We have 8 films that contain gadolinium. We look for one with a maximum atomic spin moment of 6.743 μB, within 0.006 μB. Each candidate is calculated separately with PBEsol, using VASP.

Earlier calculations give the mean nearest-neighbour distance of each candidate. They are listed below.

| candidate | crystal structure | film | mean nearest-neighbour distance (Å) |
|---|---|---|---|
| RbGdSe2(11-20) | R-3m | 4.2 Å | 2.9002 |
| GdZn(110) | CsCl type | 5.0 Å | 2.9556 |
| Gd2SO2(0001) | – | 12 Å, S at the surface | 2.4384 |
| GdCl3(0001) | P6_3/m | 4.0 Å | 2.6872 |
| GdC2(110) | I4/mmm | 13.0 Å | 1.6881 |
| GdYGe2(010) | Amm2 | 4.3 Å | 2.7272 |
| LiGd(110) | CsCl type | 5.2 Å | 3.2084 |
| GdY2N3(11-20) | P-3m1 | 5.2 Å | 2.3546 |

Among films that contain gadolinium, a larger mean nearest-neighbour distance mostly goes with a larger maximum atomic spin moment. This is known from earlier results, and it guides our choice.

Start with GdYGe2(010). Its maximum atomic spin moment is 6.910 μB. Too high. We move to a smaller mean nearest-neighbour distance and choose GdC2(110) (1.6881 Å). This gives 6.745 μB. The search ends here, since this crystal is the one we looked for.